**Finding a suitable mean nearest-neighbour distance among crystals of space group P-31m**

The task is to find, among 11 crystals of space group P-31m, a crystal whose mean nearest-neighbour distance is 2.5369 Å, to within 0.0200 Å. Each candidate is calculated in turn with rev-vdW-DF2 in VASP 6.6.1.

The mean atomic mass is already known for every candidate and is listed in the table below.

```
candidate,mean atomic mass (u)
TiCl3,38.55
Si6O,26.36
NbMnBr6,78.41
HfNb2Te6,125.54
TiMo2S6,48.01
ZrGeCl6,47.07
Zr2PtS6,63.32
NbMnCl6,45.07
HfCl3,71.21
NbMnI6,113.66
Ti2SnS6,45.20
```

Since earlier results for crystals of space group P-31m show that a higher mean atomic mass mostly goes with a larger mean nearest-neighbour distance, we can use the mean atomic mass to guide the choice. For the first candidate, NbMnI6, the mean nearest-neighbour distance is 2.8039 Å. This is too high, so a crystal with a lower mean atomic mass comes next: Zr2PtS6, with 63.32 u. It gives 2.4717 Å. A straight line through the last two results puts the target at a mean atomic mass of about 73.20 u. Of the remaining candidates, HfCl3 comes nearest, with 71.21 u, and gives 2.5093 Å. A linear estimate from the two most recent results suggests a mean atomic mass of roughly 77.00 u. The closest candidate left is NbMnBr6, at 78.41 u, which yields 2.5858 Å. After four runs, it is worth taking stock. The rule behind the search, together with the values computed so far, places the wanted mean atomic mass between 71.21 u and 78.41 u. None of the candidates left to try has a value in that interval, so the search stops at this point. Of the crystals computed, HfCl3 came closest, at 2.5093 Å.